## In search of the right biaxial strain in the (010) plane: the in-plane stress of HfVO4 (Pc)

Using SevenNet-0 in SevenNet, I looked for the biaxial strain in the (010) plane at which the in-plane stress of HfVO4 (Pc) equals −3.9 GPa to within 0.4 GPa. I could only run the calculations at -1.5, -0.75, +0.75 and +1.5 %, so the answer has to come from those settings.

The first calculation, at +1.5 %, comes out at 3.3 GPa. So far the value was too high. It is well established that more stretching needs more tensile stress, so the next setting to try was +0.75 %, and it gave 1.7 GPa.

By a straight line through the last two points, the target should lie around −1.87 %. At −1.5 %, the nearest setting, the result is −3.8 GPa. This is within the tolerance, so the search is over.